## Searching among crystals of four elements for a target elastic constant C13

This section identifies a crystal among 10 crystals of four elements whose elastic constant C13 equals 159 GPa within 1 GPa. Each candidate is calculated in turn with PBEsol in GPAW 26.7.0.

We list the volume per atom of all candidates, taken from earlier calculations, in the table below.

```
candidate,structure,volume per atom (Å³)
AlInAsP,P3m1,24.0
MgHgPb2As4,I-4,29.3
SnPbTeS,R3m,28.0
NbAlCoRu,P4mm,13.6
Cd2HgSeS2,P3m1,26.0
ZrHfSiC,P4/mmm,15.7
MgCd2Te2Se,P3m1,31.4
SrGaGeH,P3m1,18.8
K2Ca2BiAs,P4mm,36.1
Zn2HgTeS2,P3m1,23.8
```

The choice of candidates follows a trend seen in earlier results for crystals of four elements. In these, a larger volume per atom usually comes with a lower elastic constant C13. The search begins with AlInAsP, which yields 38 GPa. A smaller volume per atom should raise the result, so we calculate NbAlCoRu, with 13.6 Å³, and find 159 GPa. The crystal thus meets the target of 159 GPa, and no further candidate is needed.